Which biaxial strain in the (11-20) plane yields a strain normal to the plane of 1.594 % (within 0.300 %) for CdO (wurtzite)? We answer with PBEsol calculations in VASP. Runs are possible at -2, -1, +1 and +2 %, and at no other setting.

The first run, at −2 %, gives 2.861 %. The current result is too high. We use the fact that a crystal that is stretched in a plane usually gets thinner across it and choose −1 % as the next setting. This run gives 1.434 %. That is close enough to the target 1.594 %, and the search ends. It takes two runs in total. Interpolation between the runs puts exactly 1.594 % at about −1.11 %.